Using PBEsol in GPAW 26.7.0, we calculate the substitution energy of 13 fluorine-doped crystals one by one until one reaches 1.566 eV, within 0.100 eV.

Previous calculations provide the distance to the site's neighbours of each candidate. They are listed in the table below.

```
candidate,crystal structure,defect,mean distance to neighbours (Å)
Cd2SeS,R3m,"F-doped, cell of 28 atoms",2.6706
C,diamond,"F-doped, cell of 32 atoms",1.8643
Hf2HC,R-3m,"F-doped, cell of 28 atoms",2.3514
GeO2,Pnnm,"F-doped, −1% biaxial strain in the (100) plane, cell of 24 atoms",2.0586
Mg3Zn5O8,Pm,"F-doped, cell of 32 atoms",2.1710
MgZn3O4,P3m1,"F-doped, cell of 32 atoms",2.1522
CdO,rock salt,"F-doped, cell of 32 atoms",2.4323
TiSi3O8,Immm,"F-doped, cell of 36 atoms",1.9942
La2O3,P-3m1,"F-doped, +1.5% biaxial strain in the (0001) plane, cell of 30 atoms",2.8063
TiH2,fluorite,"F-doped, cell of 24 atoms",2.0075
CdH2O2,–,"F-doped, sheet, cell of 35 atoms",0.9502
ScAlCu2O4,P-3m1,"F-doped, cell of 32 atoms",1.9432
Rb4HCl3,P4/mmm,"F-doped, cell of 32 atoms",3.0073
```

Earlier data on fluorine-doped crystals show a tendency that helps here. Those with a larger distance to the site's neighbours mostly have a lower substitution energy, and the next candidate is chosen accordingly.

First calculated is F-doped GeO2, and the result is 1.151 eV. That is too low, so the next candidate has a smaller distance to the site's neighbours: F-doped ScAlCu2O4, with 1.9432 Å. It gives 1.550 eV. This is close enough to 1.566 eV, so this crystal is the answer to the search.